The aim is to determine the biaxial strain in the (100) plane at which the strain normal to the plane of TiTaRu2 (P4/mmm) reaches −1.431 % to within 0.300 %. The question is addressed through calculations with MACE-MPA-0 in MACE. Runs were possible at -3, -1.5, +1.5 and +3 % only, and the discussion below is confined to these settings.

The search begins at −3 %, where the result is 4.507 %. At +1.5 %, the calculation gives −1.417 %. This setting was selected because the preceding value was too high and because a crystal that is stretched in a plane usually gets thinner across it. The deviation from the target is within the tolerance. The search is accordingly complete after two runs.